Our target is a change in volume per atom of 0.679 %, with a tolerance of 0.030 %, somewhere among 15 germanium-doped crystals that contain silicon. We calculate the candidates one by one with PET-OMat-S in UPET. Earlier calculations give the distance to the site's neighbours of each candidate, listed in the table below.

```json
[
  {"candidate": "SiO2", "crystal structure": "P6_322", "defect": "Ge-doped, cell of 36 atoms", "mean distance to neighbours (Å)": 1.742},
  {"candidate": "MgSiP2", "crystal structure": "I-42d", "defect": "Ge-doped, cell of 40 atoms", "mean distance to neighbours (Å)": 2.355},
  {"candidate": "V6GaSi", "crystal structure": "Pm-3", "defect": "Ge-doped, cell of 32 atoms", "mean distance to neighbours (Å)": 2.683},
  {"candidate": "Fe3Si", "crystal structure": "Fm-3m", "defect": "Ge-doped, cell of 32 atoms", "mean distance to neighbours (Å)": 2.454},
  {"candidate": "CoNi3MoSi7", "crystal structure": "R3m", "defect": "Ge-doped, cell of 36 atoms", "mean distance to neighbours (Å)": 2.407},
  {"candidate": "BeSiAs2", "crystal structure": "I-42d", "defect": "Ge-doped, cell of 32 atoms", "mean distance to neighbours (Å)": 2.314},
  {"candidate": "Pt2Si", "crystal structure": "I4/mmm", "defect": "Ge-doped, cell of 24 atoms", "mean distance to neighbours (Å)": 2.547},
  {"candidate": "ZrPt3Si4", "crystal structure": "Pm", "defect": "Ge-doped, cell of 32 atoms", "mean distance to neighbours (Å)": 2.760},
  {"candidate": "BeSiN2", "crystal structure": "Pna2_1", "defect": "Ge-doped, cell of 32 atoms", "mean distance to neighbours (Å)": 1.856},
  {"candidate": "PdPt3Si4", "crystal structure": "Pm", "defect": "Ge-doped, cell of 32 atoms", "mean distance to neighbours (Å)": 2.676},
  {"candidate": "ZrHfTi2Si4", "crystal structure": "P-1", "defect": "Ge-doped, cell of 32 atoms", "mean distance to neighbours (Å)": 2.695},
  {"candidate": "CdAg2SiS4", "crystal structure": "Pmn2_1", "defect": "Ge-doped, cell of 32 atoms", "mean distance to neighbours (Å)": 2.256},
  {"candidate": "WSi2", "crystal structure": "I4/mmm", "defect": "Ge-doped, cell of 27 atoms", "mean distance to neighbours (Å)": 2.659},
  {"candidate": "Ni2SiO4", "crystal structure": "spinel", "defect": "Ge-doped, cell of 28 atoms", "mean distance to neighbours (Å)": 1.794},
  {"candidate": "HfSi2", "crystal structure": "Cmcm", "defect": "Ge-doped, cell of 30 atoms", "mean distance to neighbours (Å)": 2.731}
]
```

Among germanium-doped crystals that contain silicon, a larger distance to the site's neighbours has mostly gone with a smaller change in volume per atom in earlier results, and the search uses this to choose the next candidate. First up is Ge-doped V6GaSi, with a result of 0.509 %. That is too low, so the next candidate has a smaller distance to the site's neighbours: Ge-doped Fe3Si, with 2.454 Å. It gives 0.911 %. A linear estimate based on the last two results points to a distance to the site's neighbours of about 2.586 Å. The nearest candidate still available is Ge-doped Pt2Si, with 2.547 Å. It gives 1.047 %. Against the rule of thumb, Ge-doped Pt2Si takes us further from the target. Clearly other factors matter besides the distance to the site's neighbours, so the search continues. Since the value is too high, we pick Ge-doped PdPt3Si4, whose distance to the site's neighbours is larger at 2.676 Å. The calculation gives 0.673 %. Since this matches 0.679 % within the tolerance, the search ends with this crystal.